The search is among 11 crystals that contain calcium. The target is a minimum direct gap of 0.69 eV, within 0.10 eV. Calculations are made singly, with PBEsol in VASP. Earlier work provides formation energy for each candidate, as listed in the following table.

| candidate | structure | formation energy (eV/atom) |
|---|---|---|
| NaCaBO3 | C2/c | -2.5966 |
| Ca2Pb | antifluorite | -0.5464 |
| Ca4TeSe3 | Pm-3m | -1.9100 |
| SrCa2F6 | I4/mmm | -3.9531 |
| SrCa2As2 | P-3m1 | -1.1687 |
| CaTiAl2O6 | P4/mmm | -2.7393 |
| CaHgAsI | Pmm2 | -0.6897 |
| Ca2MgSb2H4O10 | P-1 | -1.8682 |
| CaCN2 | R-3m | -0.9565 |
| Ca2TiSnO6 | Pmm2 | -2.7159 |
| CaGa2As2 | P2_1/c | -0.5581 |

It has been found for crystals that contain calcium that, where the formation energy is higher, the minimum direct gap is mostly smaller. This guides the search.

First, CaTiAl2O6 is calculated. The result is 0.89 eV.

The result is too high. A higher formation energy is therefore sought. NaCaBO3 is chosen (-2.5966 eV/atom), and it gives 3.09 eV.

For NaCaBO3, the value moved the wrong way. The formation energy is therefore not the only factor. The search goes on. Since the result was too high, I moved to a crystal with a higher formation energy, SrCa2As2 (-1.1687 eV/atom), and got 1.73 eV.

Too high a value is found. Next comes Ca2Pb, whose formation energy is higher, at -0.5464 eV/atom. The result is 0.68 eV.

The target of 0.69 eV is met by this crystal. The search stops here.